### Controlling the band gap of WMoSe2S2 (Pm) with the biaxial strain in the (001) plane

To find the biaxial strain in the (001) plane at which WMoSe2S2 (Pm) has a band gap of 1.80 eV (within 0.02 eV), I ran PBE0@PBE calculations in GPAW. Before these calculations, the structures had been relaxed with PBE+D3(BJ). Calculations can only be done at -1.5, 0, +1.5 and +3 %.

The first run, at 0 %, gives 1.85 eV. That is too high, and one run does not show which way to go, so the second run is at +3 %. It gives 1.48 eV.

Since the results at 0 % and +3 % bracket the target, I ran +1.5 % next, which lies between them. It gives 1.77 eV. No available setting hits 1.80 eV within the tolerance. The target falls between 0 % and +1.5 %, and of these +1.5 % comes closest with 1.77 eV. Linear interpolation between them puts the target at roughly +0.9 %.